Strain along [0001] under uniaxial stress and the transverse strain of BaSrCaMgSi2O8 (P3m1)

At which strain along [0001] under uniaxial stress does the transverse strain of BaSrCaMgSi2O8 (P3m1) equal 0.68 %, within 0.06 %? The question is answered by PBE calculations in VASP. The setting can take only the values -3, -1.5, +1.5 and +3 %, and no others are available for calculation.

The first run, at +1.5 %, gives -0.29 %. At this stage the result was too low. It is known that a crystal that is stretched in one direction usually shrinks across it. Accordingly, the search moved to -1.5 %, where the calculated value was 0.31 %. A straight line through the last two runs reaches the target at about -3.4 %. The nearest available setting, -3 %, gives 0.65 %. This satisfies the tolerance. In total the search comprised three runs.